At what biaxial strain in the (110) plane does the maximum zone-centre phonon frequency without LO shift of SnO2 (P4_2/mnm) reach 715.61 cm⁻¹, within 3.00 cm⁻¹? Calculations with PBEsol in the unnamed code answer this. Only -1.2, 0, +1.2 and +2.4 % are open to calculation.

A first calculation at 0 % gives 733.19 cm⁻¹. The value is too high. One run cannot tell the direction. We try -1.2 % next and get 759.38 cm⁻¹.

A straight line through the last two results points to +0.8 %. The nearest setting we can use is +1.2 %. It gives 713.76 cm⁻¹. The target is 715.61 cm⁻¹, and this result lies within the tolerance. We stop here.

All runs described above appear below, in order.

| strain (%) | max. phonon at Γ, no LO shift (cm⁻¹) |
|---|---|
| 0 | 733.19 |
| -1.2 | 759.38 |
| 1.2 | 713.76 |